This entry searches 12 crystals of the CsCl type for a maximum zone-centre phonon frequency without LO shift of 151 cm⁻¹, allowing a deviation of 6 cm⁻¹. Each candidate is calculated separately with MACE-MPA-0 in MACE. The table below gives, for each candidate, the mean nearest-neighbour distance obtained in earlier calculations.

| candidate | mean nearest-neighbour distance (Å) |
|---|---|
| SrTl | 3.57 |
| AlPd | 2.65 |
| ScCu | 2.82 |
| AlNi | 2.50 |
| VMn | 2.49 |
| ZrPt | 2.91 |
| CuAg | 2.70 |
| AgMo | 2.81 |
| TiCo | 2.58 |
| AlPt | 2.67 |
| MnRh | 2.64 |
| LuAg | 3.09 |

The choice follows a trend seen in earlier results for crystals of the CsCl type, in which a larger mean nearest-neighbour distance mostly goes with a lower maximum zone-centre phonon frequency without LO shift.

1. The search begins with VMn. Its maximum zone-centre phonon frequency without LO shift is calculated to be 233 cm⁻¹.
2. This is too high, so a crystal with a larger mean nearest-neighbour distance is taken next: ZrPt, whose mean nearest-neighbour distance is 2.91 Å. It gives 88 cm⁻¹.
3. According to a linear estimate, a mean nearest-neighbour distance of approximately 2.73 Å should meet the target. The nearest of the remaining crystals is CuAg, whose mean nearest-neighbour distance is 2.70 Å, and the calculation gives 172 cm⁻¹.
4. A straight line through the last two results places the target at a mean nearest-neighbour distance of about 2.75 Å. Of the remaining candidates, AgMo comes nearest (2.81 Å), and it gives 175 cm⁻¹.
5. The result for AgMo moved away from the target, contrary to the rule of thumb. The mean nearest-neighbour distance is therefore not the only factor, and the search continues. Since the value is too high, ScCu is calculated next, its mean nearest-neighbour distance (2.82 Å) being larger. The result is 149 cm⁻¹.

The search thus ends with this crystal, whose value matches the target of 151 cm⁻¹ within the tolerance.